Our question is which of 12 crystals of two elements has a bulk modulus equal to 128 GPa, within a tolerance of 6 GPa. We answer it by calculating one candidate at a time, with PBEsol in GPAW 26.7.0.

Before we begin, it is helpful to see the volume per atom of each candidate. The values in the table come from earlier calculations.

| candidate | structure | volume per atom (Å³) |
|---|---|---|
| GaS | rock salt | 17.4 |
| Al2Ir | P4/mmm | 16.9 |
| VZn3 | Cu3Au type | 13.3 |
| InBi | P4/nmm | 29.1 |
| CoGe | CsCl type | 12.0 |
| LaPd3 | Cu3Au type | 18.0 |
| LaS | rock salt | 24.5 |
| LiAu3 | Cu3Au type | 16.1 |
| HfO2 | P4_2/nmc | 10.9 |
| MoB2 | P6/mmm | 8.6 |
| Al2Ru | P4/mmm | 16.6 |
| Mg2Ge | antifluorite | 21.5 |

To choose among the candidates, we can draw on earlier results for crystals of two elements. In these, crystals with a larger volume per atom mostly have a lower bulk modulus.

1. We begin with InBi. Its bulk modulus comes out as 40 GPa.
2. Because this is too low, the next run is for Mg2Ge, a crystal with a smaller volume per atom (21.5 Å³). It yields 53 GPa.
3. We are below the target, so we look for a smaller volume per atom. The choice falls on LiAu3, with 16.1 Å³, which gives 128 GPa.

This crystal meets the target within the tolerance, which concludes the search.